It is to be determined at which biaxial strain in the (0001) plane the Fermi velocity of AuPt (R-3m) reaches 6.63 ×10⁵ m/s, within 0.06 ×10⁵ m/s. This is answered by calculations with PBEsol in GPAW 26.7.0. No setting other than -1.6, -0.8, 0, +0.8 and +1.6 % can be used in a run.

The initial setting is 0 %, for which the calculation gives 6.27 ×10⁵ m/s. With the value too low and the direction unknown, the next run is placed at -0.8 %, where 6.59 ×10⁵ m/s is found. The search therefore ends, the target of 6.63 ×10⁵ m/s having been reached within the tolerance after two runs.